The study seeks the pressure at which AlGa2AsP2 (P3m1) has a minimum direct gap of 1.687 eV, within 0.020 eV. We run optB88-vdW in Quantum ESPRESSO 7.5 to find it. A relaxation with PBEsol precedes these calculations and fixes the structures. Runs are available at 0, 2, 4 and 6 GPa and at no other setting.

The first run, at 6 GPa, gives 1.742 eV. With the first run at an end setting already too high, the search continues in the one direction left open. It tries 4 GPa and obtains 1.673 eV. This falls inside the tolerance, and no further run is needed. An interpolation between the runs places exactly 1.687 eV at about 4.41 GPa.